This section looks at the minimum optical phonon frequency of La2Ti2O7 (Cmc2_1). We look for the biaxial strain in the (010) plane where it equals 50 cm⁻¹, within 1 cm⁻¹. All runs use PBEsol in the unnamed code. The runs are limited to -1.5, -1, -0.5 and 0 %.

We start at -1.5 %. The result is 41 cm⁻¹.

The search started at one end of the range, and the result was too low. That leaves only the settings on one side. I chose -0.5 % for the next run. The result was 47 cm⁻¹.

A straight line through the last two runs reaches the target at about 0.00 %. The nearest setting we can use is 0 %. It gives 50 cm⁻¹.

This is within the tolerance, and the search is finished.